### Finding the biaxial strain in the (11-20) plane that gives HgSiN2 (P3m1) the wanted in-plane stress

This entry searches for the biaxial strain in the (11-20) plane at which the in-plane stress of HgSiN2 (P3m1) is 7.93 GPa, allowing 0.80 GPa. MACE-MPA-0 calculations in MACE supply the values. Runs are possible only at the following settings: -2.4, -1.2, +1.2 and +2.4 %.

Starting at -2.4 %, the calculation gives -8.12 GPa. The value so far is too low. Since more stretching needs more tensile stress, the next run moves to +1.2 %, which gives 3.99 GPa. A straight line through the last two runs reaches the target at about +2.4 %. The nearest available setting is +2.4 %, which gives 7.74 GPa. This meets the target of 7.93 GPa within the tolerance, which ends the search.